## Finding a wanted density among crystals of space group P6/mmm

The aim is to find, among 15 crystals of space group P6/mmm, a crystal whose density is 18.51 g/cm³ within 0.60 g/cm³. We use RPBE in the unnamed plane-wave code and calculate one candidate at a time. The known mean atomic mass of each candidate is given in the following table.

```
candidate  mean atomic mass (u)
Cd                        112.4
Ga                         69.7
Lu                        175.0
Ba                        137.3
Ta                        180.9
Zn                         65.4
Cr                         52.0
Mn                         54.9
Ag                        107.9
Os                        190.2
Se                         79.0
Rh                        102.9
W                         183.8
ZrB2                       37.6
TiB2                       23.2
```

The choice is guided by a trend seen in earlier results for crystals of space group P6/mmm: a higher mean atomic mass mostly means a higher density.

The search begins with Ba. Its calculated density is 3.28 g/cm³.

Too low, so we pick a higher mean atomic mass. For Os, with 190.2 u, we get 21.28 g/cm³.

A straight line through the last two points reaches the target at a mean atomic mass near 182.1 u. The best match left is Ta, with a mean atomic mass of 180.9 u, which gives 15.82 g/cm³.

That falls short. A crystal with a higher mean atomic mass is next, namely W at 183.8 u, giving 18.21 g/cm³.

This crystal is the one we were looking for.